Goal: among 13 point defects in crystals that contain nitrogen, find one whose defect formation energy is -2.53 eV within 0.40 eV. Method: PBE calculations in VASP, one candidate after another.

The following table gives the outward shift of the neighbours of the candidates, taken from earlier calculations.

| candidate | crystal structure | defect | mean outward shift of neighbours (Å) |
|---|---|---|---|
| AlIn5N6 | P3m1 | In vacancy (site 2 of 5), cell of 35 atoms | 0.2 |
| Si2GeN4 | Cc | Si-on-Ge antisite, cell of 28 atoms | -0.1 |
| MgSiN2 | Pna2_1 | Mg vacancy, cell of 31 atoms | 0.2 |
| Al2Ga2AsN3 | P3m1 | Ga vacancy (next to 1 N), cell of 31 atoms | 0.2 |
| ScAlInN3 | P3m1 | Al vacancy, cell of 23 atoms | 0.1 |
| NiN2O6 | Pa-3 | O vacancy, cell of 35 atoms | -0.1 |
| ZrHfTi2N4 | I-4m2 | Ti vacancy (site 1 of 2), cell of 31 atoms | 0.1 |
| Al2Ga3InN6 | Cm | Al-on-Ga antisite (site 1 of 3), cell of 24 atoms | -0.1 |
| AlGaIn2N4 | I-42m | N vacancy, cell of 31 atoms | 0.0 |
| Al5InN6 | Cm | Al vacancy (site 5 of 5), cell of 35 atoms | 0.3 |
| W4MoN5 | P-6m2 | Mo vacancy, cell of 39 atoms | 0.0 |
| AlGaInN3 | P3m1 | N vacancy (next to 3 Al and 1 In), cell of 35 atoms | 0.0 |
| ScAl2In3N6 | P3m1 | N vacancy (next to 1 In and 3 Sc), cell of 35 atoms | -0.1 |

For point defects in crystals that contain nitrogen, earlier results give a useful rule: when the outward shift of the neighbours is larger, the defect formation energy is mostly higher too. The choice below follows this rule.

We start with the Mo vacancy in W4MoN5, which gives -1.43 eV.

To lower the result, we choose a smaller outward shift of the neighbours. The candidate the Si-on-Ge antisite in Si2GeN4 (-0.1 Å) gives -2.45 eV.

No further crystals need to be checked, because this result is within the tolerance. This crystal is the one that was looked for.